### Which biaxial strain in the (001) plane gives ZrHfGe2O8 (I-4) the wanted minimum direct gap

At which biaxial strain in the (001) plane does the minimum direct gap of ZrHfGe2O8 (I-4) reach 6.220 eV, within 0.030 eV? We answer this with HSE06@PBE calculations in GPAW. A relaxation with PBE precedes these calculations and supplies the crystal structures. We can run calculations only at -2, -1, 0, +1 and +2 %.

The first run, at 0 %, gives 6.034 eV.
Too low, and with only one run the right direction is unclear, so we probe −2 %, which returns 6.332 eV.
A linear estimate from the last two runs puts the target near −1.2 %. We run at −1 %, the closest available setting, and obtain 6.208 eV.
The search ends at −1 % with 6.208 eV, close enough to 6.220 eV, after three runs.